## AlB3PN3 (Cm): matching a target volume per atom through the biaxial strain in the (001) plane

We searched for the biaxial strain in the (001) plane at which AlB3PN3 (Cm) had a volume per atom of 10.35 Å³, allowing a deviation of 0.02 Å³. All runs used PBEsol in VASP. We restricted ourselves to 0, +1, +2 and +3 %, because no calculations could be carried out at any other setting.

At 0 %, the first calculation gave 9.87 Å³.
At this point the value was too low. We knew that stretching a crystal usually gives it more volume, so we chose +2 % as the next setting, on the side that this pointed to. It gave 10.19 Å³.
We drew a straight line through the last two results. It crossed the target at about +3.0 %, so we ran the nearest available setting, +3 %, and got 10.34 Å³.
That was close enough, and the search ended here.